At which thickness of a film with (11-20) faces does the mean nearest-neighbour distance of SiC (R-3m) come to 1.670 Å, within a tolerance of 0.002 Å? To answer this, a series of LDA calculations was run in Quantum ESPRESSO. Calculations are available only at 4.6, 6.1, 7.7 and 9.2 Å, so the answer can be given only in terms of these settings.

A first calculation at 9.2 Å gives a value of 1.678 Å.

The opening run used a setting at the limit of the range, and its value turned out to be too high. This left only one side of the range open, so the search moved on to 7.7 Å, where the value was 1.669 Å. No further calculation is required, as this result already lies within the tolerance.